This section asks which of 10 films with (110) faces that contain platinum reaches a maximum atomic spin moment of 3.976 μB, to within 0.080 μB. Candidates are calculated one by one with PBEsol in VASP.

The table below lists the density of states near the Fermi level for each candidate. The values come from earlier calculations.

```
candidate,crystal structure,film,DOS within 0.2 eV of the Fermi level (states/eV per atom)
CoCuPt2(110),Pmmm,4.3 Å,1.147
MnCo2Ni2CuPt2(110),–,"8 Å, Cu at the surface",1.131
MnCo2Ni2Pt2W(110),–,"8 Å, W at the surface",1.180
MnFeNiPt(110),P4mm,9.5 Å,0.841
CoNi2Pt3(110),P4/mmm,3.8 Å,1.472
MnFePt2(110),–,"8 Å, Mn at the surface",0.864
CoPt(110),P4/mmm,7.5 Å,1.490
AlCo3Pt2(110),–,"11 Å, Al at the surface",1.324
Fe3CoNiPt(110),P4mm,7.5 Å,0.957
FeNiPt2(110),–,"8 Å, Ni at the surface",0.874
```

The choice of candidates rests on earlier results for films with (110) faces that contain platinum. In these, the maximum atomic spin moment is mostly smaller where the density of states near the Fermi level is higher.

1. The first calculation is for FeNiPt2(110). It yields a maximum atomic spin moment of 3.033 μB.
2. Since the result is too low, MnFeNiPt(110) is chosen next for its lower density of states near the Fermi level of 0.841 states/eV per atom. It yields 3.954 μB.

This value is within the tolerance. The search thus ends after two runs with this crystal.